# Controlling the mean nearest-neighbour distance of HgSe (zinc blende) through the share of Se replaced by S

To determine the share of Se replaced by S at which HgSe (zinc blende) attains a mean nearest-neighbour distance of 2.57 Å, within 0.01 Å, a series of LDA calculations was carried out in GPAW. Only the settings 0, 25, 50, 75 and 100 % can be examined, as the runs are restricted to these values.

The first calculation, at 75 %, gives 2.54 Å. The value is too low, but the direction of the required change is not yet known. A calculation at 25 % gives 2.57 Å. This lies within the tolerance, and the search ended there.